The aim here is to find which of 10 crystals that contain tin has a minimum direct gap of 0.93 eV within 0.10 eV, calculating the minimum direct gap with MGGAC in VASP 6.6.1 for one candidate at a time. The calculations start from structures that had already been relaxed with r2SCAN.

For every candidate, the table below gives the mean atomic mass, which was known beforehand.

| candidate | mean atomic mass (u) |
|---|---|
| Ca2SnO4 (Pbam) | 37.55 |
| ZnSnP2 (P-4m2) | 61.51 |
| ZnSnN2 (R-3m) | 53.03 |
| ZnSnAs2 (P-4m2) | 83.48 |
| Mg2SnO4 (Pbam) | 33.05 |
| Mg2GeSnSe6 (R3) | 71.38 |
| SnO2 (rutile) | 50.24 |
| Si7Sn (P-4m2) | 39.41 |
| Mg2GeSnO6 (R3) | 33.59 |
| ZnSnSb2 (P-4m2) | 106.90 |

Earlier results for crystals that contain tin show that those with a higher mean atomic mass mostly have a smaller minimum direct gap, and this guided the choice of candidates. The first candidate is ZnSnSb2, whose minimum direct gap comes out as 0.71 eV. To raise the value, the search moves to a lower mean atomic mass and takes ZnSnAs2 (83.48 u), which gives 0.94 eV. This crystal meets the target within the tolerance and ends the search.